The aim is to find the pressure that gives BP (zinc blende) a longitudinal speed of sound of 11.79 km/s, to within 0.04 km/s. Runs with PBEsol in Quantum ESPRESSO settle the question. Runs are available only at the following settings: 0, 5, 10 and 20 GPa.

The search starts at 0 GPa, which gives 11.35 km/s. A first run at the edge of the range gave too low a value. There is nothing further out to try, so the search moves inward to 10 GPa, which yields 11.77 km/s. That is within the tolerance, so the search ends here.